To find the strain along [11-20] under uniaxial stress at which MoSeS (R3m) has a volume per atom of 18.472 Å³ (within 0.020 Å³), I ran a series of PBE+D3(BJ) calculations with GPAW. We can run the calculation at -2, -1, 0, +1 and +2 % and at no other setting.

The first run, at 0 %, gives 18.269 Å³.
Because stretching a crystal usually gives it more volume, a result that is too low points toward +1 %. Running that setting gives 18.368 Å³.
A straight line through the last two runs reaches the target at about +2.1 %. The nearest available setting is +2 %, which gives 18.463 Å³.
That meets the target within the tolerance, so we can stop here.